This record follows a search for the thickness of a film with (110) faces that brings the ionisation energy of LiI (rock salt) to 5.956 eV, within 0.009 eV. All runs used PBEsol in GPAW. Keep in mind that runs exist for 4.3, 8.5, 12.8 and 17 Å only.

A first calculation at 12.8 Å yields 5.788 eV. This value is too low. With only one run we cannot tell in which direction to move, so we try 4.3 Å next and get 5.956 eV. Since this is within the tolerance, the search is complete.